Calculations with G0W0@PBE in VASP are used to determine the biaxial strain in the (001) plane at which the band gap of TiNiSn (half-Heusler) equals 0.61 eV, within a tolerance of 0.01 eV. Before the present calculations, all structures were relaxed with PBE. Each run must use one of the following settings: 0, +0.75, +1.5 and +2.25 %.

The run at 0 % serves as a starting point and gives 0.69 eV.

An initial value above the target, obtained at the limit of the range, left settings on only one side to try. Next was +1.5 %: 0.61 eV. This agrees with the target of 0.61 eV within the tolerance, which concludes the search after two runs.